### BaSrF4 (P4/mmm): setting the mean nearest-neighbour distance by changing the biaxial strain in the (100) plane

For BaSrF4 (P4/mmm), the biaxial strain in the (100) plane is changed until the mean nearest-neighbour distance is 2.5871 Å, within 0.0030 Å. All runs are done with PBE in VASP 6.6.1. Only the values -1, 0, +1 and +2 % can be sampled in the calculations.

We start at +1 %. The result is 2.5979 Å. The value so far is too high. We know that stretching a crystal usually moves its atoms apart. The next run therefore used −1 %. It gave 2.5789 Å. From a straight line through the last two points, the target lies at about −0.1 %. The run at 0 % gives 2.5918 Å. The search stops here with no result within the tolerance. The neighbouring settings −1 % and 0 % bracket the target of 2.5871 Å. The closer one is 0 %, at 2.5918 Å. A linear estimate between them puts the target at about −0.4 %.